There are 14 crystals of space group P-3m1 to choose from. We want one with an elastic constant C13 of 21 GPa, give or take 3 GPa. We calculate one candidate at a time with PBE in CP2K.

For each candidate, the mean nearest-neighbour distance is already known from earlier calculations. The table shows these values.

```json
[
  {"candidate": "La2O3", "mean nearest-neighbour distance (Å)": 2.454},
  {"candidate": "AlGaCu2Se4", "mean nearest-neighbour distance (Å)": 2.372},
  {"candidate": "ScGaCu2O4", "mean nearest-neighbour distance (Å)": 1.918},
  {"candidate": "Pb3SeS2", "mean nearest-neighbour distance (Å)": 3.025},
  {"candidate": "CaCd2As2", "mean nearest-neighbour distance (Å)": 2.818},
  {"candidate": "KTlI2", "mean nearest-neighbour distance (Å)": 3.588},
  {"candidate": "BaCd2P2", "mean nearest-neighbour distance (Å)": 2.822},
  {"candidate": "Sc2AlN3", "mean nearest-neighbour distance (Å)": 2.172},
  {"candidate": "Ca2NF", "mean nearest-neighbour distance (Å)": 2.464},
  {"candidate": "Hf2As2S", "mean nearest-neighbour distance (Å)": 2.631},
  {"candidate": "AlIn2N3", "mean nearest-neighbour distance (Å)": 2.229},
  {"candidate": "BaCd2Sb2", "mean nearest-neighbour distance (Å)": 3.076},
  {"candidate": "Cd2PbSe3", "mean nearest-neighbour distance (Å)": 2.920},
  {"candidate": "BaCd2As2", "mean nearest-neighbour distance (Å)": 2.907}
]
```

For crystals of space group P-3m1, earlier results show that the mean nearest-neighbour distance and the elastic constant C13 mostly move in opposite ways. So a larger mean nearest-neighbour distance points to a lower elastic constant C13. I chose candidates with this in mind.

The first candidate is ScGaCu2O4. Its elastic constant C13 comes out as 95 GPa.

That value is too high. We move to a larger mean nearest-neighbour distance and take Cd2PbSe3, whose mean nearest-neighbour distance is 2.920 Å. The result is 40 GPa.

From the last two results, a straight line suggests a mean nearest-neighbour distance near 3.266 Å. We take BaCd2Sb2, whose mean nearest-neighbour distance is 3.076 Å. The result is 21 GPa.

It meets the target within the tolerance. The search needed three runs to find this crystal.